## What biaxial strain in the (0001) plane gives GaB4P2N3 (R3m) the band gap we want?

The question here is which biaxial strain in the (0001) plane brings the band gap of GaB4P2N3 (R3m) to 0.75 eV, within 0.01 eV. We answer it with GFN1-xTB calculations in tblite 0.8.0. The choice is limited to the settings that can actually be calculated, namely 0, +1, +2 and +3 %.

The first run, at 0 %, gives 0.79 eV. The opening run sat at one end of the range of settings, and its value was too high. With only one direction left to explore, we move to +2 %, which produces 0.62 eV. Since the runs at 0 % and +2 % bracket the target, we try +1 %, which lies between them, and get 0.72 eV. Neither 0 % nor +1 % works. These neighbouring settings give results on either side of the target of 0.75 eV, but both fall outside the tolerance. The best we can do is +1 %, which gives 0.72 eV, while a straight line between the two results crosses the target at about +0.6 %.

For reference, here are all the runs, in the order they were carried out.

```
strain (%)  band gap (eV)
0                    0.79
2                    0.62
1                    0.72
```